Calculations with revTPSS in VASP are used to find which of 13 crystals that contain gallium has a band gap of 1.11 eV to within 0.10 eV, treating one candidate at a time. All calculations used structures that had previously been relaxed with PBE. Values of mean atomic mass, already available for each candidate, are as follows.

```
candidate       structure  mean atomic mass (u)
GaIn3SbAs3            R3m                    95
AlGa2In3P6             Pm                    58
Zn3GaInO6             R3m                    43
ScAlGaInO6             R3                    35
AlGaIn3Sb4As           Cm                   100
Sc2AlGa3In2O12         R3                    37
ScGa2InO6              R3                    40
AlGaIn2O6              R3                    42
LaGaO3               R-3c                    51
Sc2Al3GaIn2O12         R3                    33
Al2Ga3InP6             Cm                    47
Sc3GaInN5             R3m                    39
AlGaSbAs               Pm                    73
```

Earlier results for crystals that contain gallium show that those with a higher mean atomic mass mostly have a smaller band gap. This guides the choice of candidates.

The first calculation concerns AlGaIn3Sb4As. Its band gap comes out at 0.00 eV.

Because the result lies below the target, the choice falls on a crystal with a lower mean atomic mass, namely AlGaSbAs (73 u). The calculated value is 0.16 eV.

The result lies below the target. Moving to a lower mean atomic mass, the next candidate is AlGa2In3P6 (58 u), which gives 1.09 eV.

This crystal is therefore the one sought, and the search ends here.